For La2SnPbO6 (R-3), the aim is to find the strain along [11-20] under uniaxial stress at which the minimum direct gap comes to 2.980 eV within 0.007 eV. Calculations with PBE, carried out in VASP 6.6.1, settle the matter. The calculations, however, can be carried out only at the settings -1.2, 0, +1.2 and +2.4 %, and the answer must therefore be sought among these values.

We begin at 0 %, where the calculation gives 2.999 eV. As the result is too high and one run is not enough to tell the direction, we try -1.2 % next, which gives 3.024 eV. On a linear estimate based on the last two runs the target lies at roughly +0.9 %. Of the settings available, +1.2 % comes closest, and there the result is 2.966 eV. No available setting gives a result within the tolerance. The target 2.980 eV falls between the results for the neighbouring settings 0 % and +1.2 %, yet both remain too far from it. Of these, +1.2 % comes closest, at 2.966 eV. Interpolating linearly between them, the target would be reached near +0.7 %.

For reference, the table below lists every run discussed so far, arranged in the sequence in which each was made.

```
strain (%)  minimum direct gap (eV)
0                             2.999
-1.2                          3.024
1.2                           2.966
```